# Matching a desired longitudinal speed of sound within a set of crystals of three elements

In this example we ask which of 13 crystals of three elements has a longitudinal speed of sound of 6.13 km/s, within 0.20 km/s. The longitudinal speed of sound is calculated for one candidate at a time, using PET-MAD-S 1.6 in UPET. For each candidate, the volume per atom is known from earlier calculations and is shown below.

| candidate | structure | volume per atom (Å³) |
|---|---|---|
| SiSnPb | P3m1 | 31.6 |
| NaCu3S2 | C2/m | 16.4 |
| ZrHf4C5 | Immm | 12.6 |
| Y2Al5N7 | R-3m | 10.0 |
| ZnCuAu | Imma | 15.5 |
| NbSi3C4 | P3m1 | 11.3 |
| SrSnSe2 | Fd-3m | 29.4 |
| Zn4WO7 | F-43m | 12.9 |
| HfTa2N3 | P-3m1 | 11.0 |
| LuIn2Ge | P4/mmm | 21.9 |
| ZrMo3N4 | P-6m2 | 10.6 |
| Mg4H7F | Amm2 | 10.2 |
| Sr4H7F | P-43m | 16.4 |

It helps to know a trend seen in earlier results for crystals of three elements: a larger volume per atom usually comes with a lower longitudinal speed of sound. We rely on this trend when picking candidates.

To begin with, we calculate Y2Al5N7 and find a longitudinal speed of sound of 9.10 km/s. Since the value is too high, the next candidate should have a larger volume per atom. We take LuIn2Ge (21.9 Å³) and find 3.44 km/s. Since the value is too low, the next candidate should have a smaller volume per atom. We take Zn4WO7 (12.9 Å³) and find 5.81 km/s. A straight line through the last two results places the target at a volume per atom of about 11.7 Å³. Of the remaining candidates, NbSi3C4 comes nearest, with 11.3 Å³, and it gives 9.56 km/s. If we draw a straight line through the last two results, we expect the target near a volume per atom of 12.8 Å³. The closest remaining crystal is ZrHf4C5 (12.6 Å³), which yields 6.25 km/s. This crystal meets the target within the tolerance, which concludes the search.